Finding the strain along [010] under uniaxial stress at which Ni3PtSi4 (Cmc2_1) has the desired transverse strain

The aim is to find the strain along [010] under uniaxial stress at which the transverse strain of Ni3PtSi4 (Cmc2_1) comes to -0.262 %, within 0.050 %. Calculations with PET-OMAD-S in UPET are used for this. Runs can be carried out at the following settings only: -1.6, -0.8, +0.8 and +1.6 %.

The initial run at -1.6 % gives a value of 0.554 %.

The value obtained is too high. Physically, a crystal that is stretched in one direction usually shrinks across it. The search accordingly proceeds to -0.8 %, with a result of 0.279 %.

A straight line through the last two runs reaches the target at about +0.77 %. The nearest setting available is +0.8 %, which gives -0.264 %.

The target is -0.262 %, and this result falls within the tolerance. The search ends after three runs.